**A search among crystals of space group P6_3/m for a given formation energy**

To find a crystal among 11 crystals of space group P6_3/m whose formation energy equals -0.9222 eV/atom within 0.0700 eV/atom, we calculated the formation energy candidate by candidate using SevenNet-0 in SevenNet 0.13.0.

The candidates and their volume per atom, taken from earlier calculations, are summarised in the following table.

| candidate | volume per atom (Å³) |
|---|---|
| Ge3As4 | 26.26 |
| Nb3S4 | 19.74 |
| LaH3O3 | 10.43 |
| SiAs2O7 | 13.42 |
| Sr3CrN3 | 19.79 |
| Si3Sb4 | 32.06 |
| SiSb2O7 | 15.07 |
| Ge3N4 | 12.72 |
| Si3N4 | 10.63 |
| Ga3NO3 | 13.52 |
| Sn3N4 | 17.40 |

Earlier results for crystals of space group P6_3/m show that those with a larger volume per atom mostly also have a higher formation energy, and this trend guided the choice among the candidates.

1. The initial calculation, for SiSb2O7, gives -1.5317 eV/atom.
2. As the value lies below the target, the search continued with Sr3CrN3, which has a larger volume per atom of 19.79 Å³ and gives -0.8952 eV/atom.

With agreement within the tolerance, this crystal is the one sought, found after two runs.